**Determination of the pressure at which SrPbBr4 (P4/nmm) attains a specified volume per atom**

Which pressure gives SrPbBr4 (P4/nmm) a volume per atom of 27.870 Å³, to a tolerance of 0.300 Å³? Runs with PET-MAD-S 1.6+D3(BJ) in UPET settle the question. The available runs are limited to the settings 0, 2, 4 and 8 GPa.

The first calculation, at 2 GPa, yields 29.525 Å³. Given that pressure lowers the volume per atom, a value that is too high points towards 8 GPa. The run at that setting gives 25.610 Å³.

Linear estimation from the last two runs suggests 4.5 GPa. Taking the nearest available setting, 4 GPa, one obtains 27.863 Å³. That result lies within the tolerance, and the search is complete.